Which of the crystals that contain silicon has the density we want?

Among 10 crystals that contain silicon, the aim is one with a density of 2.1 g/cm³, give or take 0.1 g/cm³. The density is calculated with HSE06+D3 in VASP for one candidate after another.

Each candidate comes with a known mean atomic mass, shown in the following table.

```
candidate,structure,mean atomic mass (u)
SiTe2,Ibam,94.4
YSiTe3,P-31m,100.0
SiTe2,P2_1/c,94.4
SiTeS,Ima2,62.6
SiH3F,P2_1/c,10.0
SiH22C16Br6N2F2,P-1,16.1
SiF4,C2/c,20.8
SiBiTe3,R-3,124.0
InSiTe3,P-31m,105.1
ScSiS3,P-31m,33.8
```

Among crystals that contain silicon, a higher mean atomic mass has mostly gone together with a higher density in earlier results, and that pattern guides the search.

1. The first candidate is SiH3F, and its density comes out as 1.2 g/cm³.
2. Since the value is below the target, ScSiS3 follows, its mean atomic mass of 33.8 u being higher. It returns 2.6 g/cm³.
3. A linear estimate aims at a mean atomic mass of about 25.3 u, and SiF4, at 20.8 u, is the nearest candidate remaining. It gives 2.3 g/cm³.
4. The last two points suggest, along a straight line, a mean atomic mass near 12.1 u. Among those left, SiH22C16Br6N2F2 is closest at 16.1 u, and its result is 2.2 g/cm³.

That matches the target of 2.1 g/cm³, so this crystal is the one sought.